For Co6NiRu (Pm), I'm looking for the strain along [001] under uniaxial stress that gives a density of 9.90 g/cm³ ± 0.01 g/cm³, using PBEsol in VASP. For this check, the available settings are -2.25, -1.5, -0.75 and 0 %, so the answer has to come from one of those.

Starting at 0 % gives 9.86 g/cm³. Stretching a crystal usually lowers its density. Given that the value is too low, −1.5 % is the sensible next setting, and it gives 9.94 g/cm³. The last two runs, joined by a straight line, hit the target at roughly −0.75 %. −0.75 % is the nearest setting I can use, and it gives 9.90 g/cm³. This one is inside the tolerance, and the search ends with three runs.

Below is the full list of runs, in the order I made them.

```
strain (%)	density (g/cm³)
0	9.86
-1.5	9.94
-0.75	9.90
```